At what pressure does PbBi5 (P-62m) reach a lattice parameter a of 5.950 Å, within 0.007 Å? Calculations with PBEsol in VASP can answer that, as follows. Runs can be set up at 0, 1.5, 3, 4.5 and 6 GPa, but not at any setting other than these.

I started at 0 GPa, which gives 6.099 Å. The value so far is too high. Since pressure usually shortens the lattice parameters, the next setting to try is 1.5 GPa, which gives 6.050 Å. From a straight line through the two most recent results, the target should be at about 4.6 GPa. The run at 4.5 GPa, as close as possible to that, gives 5.969 Å. That moved in the right direction but not far enough. Going further, to 6 GPa, gives 5.933 Å. The neighbouring settings 4.5 GPa and 6 GPa give results on either side of 5.950 Å, but both miss the tolerance, and there is nothing in between to try. The better of the two is 6 GPa, with 5.933 Å. Linear interpolation between them suggests the target would be reached at about 5.3 GPa.